We search for the share of Sc replaced by Al that brings the band gap of YSc5N6 (C2/m) to 0.299 eV ± 0.090 eV. All runs use PBE in the unnamed plane-wave code. Only the settings 20, 60, 80 and 100 % can be used.

We start at 80 %. The result is 1.404 eV.

This is too high. One run does not show which way to go, so a second run is made at 100 %. It gives 1.993 eV.

A linear estimate from the last two runs puts the target near 42 %. We run at 60 %, the closest setting, and get 1.035 eV.

Drawing a straight line through the last two results gives about 29 %. At 20 %, the nearest setting, the result is 0.286 eV.

The target is met within the tolerance, and the search is complete.